## Search for a specific density among crystals of space group I4/mmm

Which of the 9 crystals of space group I4/mmm has a density within 0.5 g/cm³ of 7.6 g/cm³? I calculated the candidates in turn with PBEsol, using VASP. The candidates and their known mean atomic masses are as follows.

```
candidate  mean atomic mass (u)
LaNi2P2                    63.6
Ta3Cu                     151.6
CaC2                       21.4
W                         183.8
CuO                        39.8
Cs                        132.9
RbBr                       82.7
Sn                        118.7
Cu3O2                      44.5
```

Earlier results for crystals of space group I4/mmm show that those with a higher mean atomic mass mostly also have a higher density, and this is used to guide the choice of candidates. Starting with Cu3O2, the result is 6.4 g/cm³. Too low, so RbBr was next, as its mean atomic mass of 82.7 u is higher. The result was 3.4 g/cm³. This result for RbBr runs against the expected trend, so the mean atomic mass cannot be relied on entirely. Since the result is below the target, I chose a crystal with a higher mean atomic mass, namely Sn (118.7 u), which gave 7.5 g/cm³. With this result, the crystal sought has been found, after three runs.